Finding the share of Ge replaced by C that gives Ge (diamond) a chosen volume per atom

We want the volume per atom of Ge (diamond) to come to 5.6 Å³, give or take 0.6 Å³, by changing the share of Ge replaced by C. Each run is a calculation with PBE in GPAW. Only the following settings are available for runs: 0, 37.5, 50, 87.5 and 100 %.

A first calculation at 50 % yields 12.3 Å³. This is too high, and one run cannot tell us which way to go. A second run at 87.5 % gives 7.2 Å³.

The linear estimate from the last two runs is about 99 %. The nearest setting we can use is 100 %, and it yields 5.7 Å³. We have reached the target of 5.6 Å³ within the tolerance, which ends the search.

The following table gathers each run mentioned above, arranged in the order in which it was made.

\begin{tabular}{lr}
\hline
share replaced (\%) & volume per atom (Å³) \\
\hline
50 & 12.3 \\
87.5 & 7.2 \\
100 & 5.7 \\
\hline
\end{tabular}